Setting the in-plane stress of GaInO3 (R32) by varying the biaxial strain in the (0001) plane

At what biaxial strain in the (0001) plane does the in-plane stress of GaInO3 (R32) reach 7.79 GPa, to within 0.80 GPa? We answer this with RPBE calculations in SIESTA 5.4.2. Calculations are available only at -2.4, -1.2, +1.2 and +2.4 %, so the answer has to be one of these settings.

At −2.4 %, the starting point, the result is −8.36 GPa.

With the value too low, the relevant fact is that more stretching needs more tensile stress. Accordingly the next run uses −1.2 %, giving −4.02 GPa.

A linear estimate based on the last two results gives about +2.1 %. The closest setting available is +2.4 %, and there the result is 7.38 GPa.

The result is therefore acceptable and no further runs are needed.

The runs described above are listed below in the order in which they were carried out.

<table>
<tr><th>strain (%)</th><th>in-plane stress (GPa)</th></tr>
<tr><td>−2.4</td><td>−8.36</td></tr>
<tr><td>−1.2</td><td>−4.02</td></tr>
<tr><td>2.4</td><td>7.38</td></tr>
</table>